### Finding the biaxial strain in the (110) plane at which LaRhGe3 (I4mm) reaches the wanted strain normal to the plane

The question was what biaxial strain in the (110) plane brings the strain normal to the plane of LaRhGe3 (I4mm) to 0.975 %, give or take 0.200 %. I searched for the answer with PBEsol in the unnamed plane-wave code. Of all the settings, only -2.4, -1.2, +1.2 and +2.4 % are open to me for runs.

At -2.4 %, the first result was 2.285 %.

The last result was too high, and since a crystal that is stretched in a plane usually gets thinner across it, -1.2 % was the sensible next setting. That run gave 1.077 %. This is close enough to 0.975 %, and the search ended with that run.